Screening crystals of two elements for a crystal with a given minimum direct gap

The task is to find, among 11 crystals of two elements, one whose minimum direct gap is 0.450 eV, within 0.100 eV. Candidates are calculated one after another with optB88-vdW in CP2K. Before these calculations, the structures were relaxed with PBE+D3(BJ).

Here are the candidates with their known mean atomic masses:

```
candidate        mean atomic mass (u)
GaSe (R3m)                      74.35
Nb2O5 (P2_1/m)                  37.97
AuBr (P4_2/ncm)                138.44
GaSe (P6_3/mmc)                 74.35
WS2 (P6_3/mmc)                  82.65
SnCl4 (P2/c)                    52.10
HfCl4 (P2/c)                    64.06
ZrCl4 (P2/c)                    46.60
GaSe (P6_3mc)                   74.35
AuBr (I4_1/amd)                138.44
Sb2Te3 (Pnma)                  125.26
```

For crystals of two elements, earlier results show that the minimum direct gap is mostly smaller where the mean atomic mass is higher. We let this guide the search. The first candidate is WS2, with a minimum direct gap of 1.849 eV. The value is above the target. A higher mean atomic mass is therefore sought, and Sb2Te3 (125.26 u) is calculated next, giving 0.423 eV. This is the crystal we were looking for, so the search ends here.